Among 13 crystals that contain scandium, a crystal with an elastic constant C44 of 135.09 GPa (tolerance 6.00 GPa) is sought. Candidates are calculated one after the other with PET-OMat-S using UPET 0.3.1. Earlier calculations have given the formation energy for every candidate. These values are collected below.

```
candidate          formation energy (eV/atom)
Sc2MnSiN4 (P-6m2)                       −0.84
ScAl2GaN4 (P4mm)                        −1.06
Sc2HfN3 (P-3m1)                         −1.98
Sc7GaN8 (R-3m)                          −1.72
Sc7V (P-6m2)                             0.12
Sc7AlN8 (R-3m)                          −1.85
ScNbPb4 (I422)                           0.03
Li6LaSc (R-3m)                           0.21
CaMg4Sc (P-6m2)                         −0.02
ScV2BrN2 (P-6m2)                        −0.96
SmScIr4 (F-43m)                         −0.73
ScAlBi2 (R3m)                            0.00
Y4MgScIr2 (R-3m)                        −0.35
```

Among crystals that contain scandium, those with a higher formation energy have mostly been found to have a lower elastic constant C44. The choice is guided accordingly. The first crystal calculated is Sc2HfN3, with an elastic constant C44 of 159.56 GPa. As the value lies above the target, Sc7GaN8 is selected, having a higher formation energy of −1.72 eV/atom. It gives 103.17 GPa. A straight line through the last two results puts the target at a formation energy of about −1.87 eV/atom. Of the candidates left, Sc7AlN8 comes nearest, at −1.85 eV/atom. It gives 135.80 GPa. The search is ended here, since this crystal is the one sought. It was found after three runs.